Among 12 crystals of space group R3m, which one has a minimum direct gap of 0.785 eV, to within 0.100 eV? Each candidate is calculated in turn with PBE, using SIESTA 5.4.2. Before these calculations, all structures were relaxed using r2SCAN.

The following table gives the known mean atomic mass for each candidate.

```
candidate,mean atomic mass (u)
CsGeCl3,62.4
ZnCdSeS,72.2
Sc2O3,27.6
Zn3AlInO6,39.4
Zn5Te4Se,91.6
ScZn3InO6,41.1
KNO3,20.2
Al2O3,20.4
AlInP2,50.9
ZrSiC2,35.8
ZrHf2TiO8,52.0
ZrGeC2,47.0
```

Among crystals of space group R3m, a higher mean atomic mass has mostly gone with a smaller minimum direct gap in earlier results. This helps us decide which candidate to try.

For Al2O3, the first candidate, the calculated minimum direct gap is 4.342 eV. This is too high, so the next candidate should have a higher mean atomic mass: ZnCdSeS, with 72.2 u. It gives 0.748 eV. That is within the tolerance, so the search ends here after two runs.